Finding the biaxial strain in the (0001) plane at which MgZn4O5 (R3m) reaches a chosen mean nearest-neighbour distance

Using LAMMPS 22 Jul 2025 with rigid-ion Morse, several runs were made to find the biaxial strain in the (0001) plane at which MgZn4O5 (R3m) has a mean nearest-neighbour distance of 1.9603 Å, allowing a difference of 0.0007 Å. Calculations can only be carried out at the following settings: -2.25, -1.5, -0.75 and 0 %.

The first run, at 0 %, gives 1.9642 Å. At this stage the value is too high. Since stretching a crystal usually moves its atoms apart, the search moved to -1.5 %, and the calculation there gave 1.9555 Å.

A straight line through the last two runs reaches the target at about -0.67 %. The nearest setting available is -0.75 %, which gives 1.9603 Å. This result is close enough to the target of 1.9603 Å, and the search stops after three runs.